## ZnCd3S4 (P-43m): adjusting biaxial strain in the (001) plane to reach a given in-plane stress

At what biaxial strain in the (001) plane does the in-plane stress of ZnCd3S4 (P-43m) reach −0.59 GPa, within 0.10 GPa? We answer this with Stillinger-Weber calculations in LAMMPS. We can carry out calculations at -1, -0.5, +0.5 and +1 %, and at no other settings.

We started at +0.5 %, which gives 0.60 GPa. The current value is too high. As more stretching needs more tensile stress, −0.5 % is the sensible next step, and it gives −0.57 GPa. That falls within the tolerance, which ends the search after two runs.